Target: density equal to 6.14 g/cm³ within 0.20 g/cm³, among 13 crystals that contain silicon. Method r2SCAN, code VASP 6.6.1, one candidate per run.

The mean atomic mass of each candidate is already known:

```
candidate          mean atomic mass (u)
SiGeSnS6 (Cc)                     45.75
NiPdSi2 (Pmn2_1)                  55.32
ZnCu2SiS4 (I-4)                   43.60
FeSi (P2_13)                      41.97
Ti2SiGe3 (C222)                   56.95
Si11Sn (Cm)                       35.64
Nb5Si3 (P6_3/mcm)                 68.60
Ti2V2PdSi3 (Pmmm)                 48.54
Ti4Ni3PtSi4 (Pm)                  56.25
HfNb2NiSi4 (Pm)                   66.92
Na2PtSi2 (P-3m1)                  59.45
Rb8SiGeO8 (P1)                    50.69
TiVMoSi6 (P2)                     40.36
```

Earlier results for crystals that contain silicon show that those with a higher mean atomic mass mostly have a higher density. That guides the choice here.

1. I started with HfNb2NiSi4. Result: 7.38 g/cm³.
2. Since the value is too high, a lower mean atomic mass is needed. Ti2SiGe3, with 56.95 u, gives 6.16 g/cm³.

This crystal meets the target within the tolerance. Total: two runs.